Which strain along [100] under uniaxial stress brings the volume per atom of SiGeSn (Imm2) to 26.76 Å³, give or take 0.02 Å³? The calculations below, done with PBE in CP2K, settle it. As for the grid, it covers 0, +1, +2 and +3 % and nothing in between, since no other settings could be run.

A first run at 0 % yields 26.54 Å³. Given that stretching a crystal usually gives it more volume and that the result is too low, +1 % is next. That run returned 26.65 Å³.

Based on a straight line through the previous two runs, about +2.0 % should do it. Running at +2 %, the nearest option, gives 26.77 Å³. Close enough: the result is within tolerance, and three runs were needed in total.